We sought the biaxial strain in the (001) plane at which the density of HfTi3O8 (Cm) reached 5.045 g/cm³ to within 0.005 g/cm³, using PET-OMAD-S calculations in UPET. Runs were possible only at -2.25, -1.5, -0.75 and 0 %.

The search began at -2.25 %, with a result of 5.115 g/cm³. The value was too high. Since stretching a crystal usually lowers its density, the next run used -0.75 %, which gave 5.046 g/cm³. The value was within the tolerance, which ended the search.